This search looks among 15 crystals of space group P2 that contain oxygen for one whose formation energy is −2.2533 eV/atom within 0.0500 eV/atom, calculating candidates one by one with SevenNet-l3i5 in SevenNet.

The candidates and their mean nearest-neighbour distances, known from earlier calculations, are listed below.

```
candidate  mean nearest-neighbour distance (Å)
TiSiGeO6                                 1.691
LaYNb2O8                                 2.009
Hf3SnO8                                  2.050
Si3SnO8                                  1.797
SnSiO4                                   1.722
SiGeO4                                   1.667
TiSiO4                                   1.683
ZrSiO4                                   1.727
LaYTaNbO8                                2.008
Li6NbAsO8                                1.953
LaYTa2O8                                 2.007
HfSiGe2O8                                1.837
SiSnCO6                                  1.528
YScTa2O8                                 1.982
HfSi2SnO8                                1.831
```

For crystals of space group P2 that contain oxygen, earlier results indicate that the formation energy is mostly lower where the mean nearest-neighbour distance is larger, and the search made use of this. For the first candidate, HfSi2SnO8, the calculation gives −2.4380 eV/atom. With the result too low, the search moves to Si3SnO8, whose mean nearest-neighbour distance of 1.797 Å is smaller, and obtains −2.2241 eV/atom. This crystal therefore meets the target of −2.2533 eV/atom, which completes the search after two runs.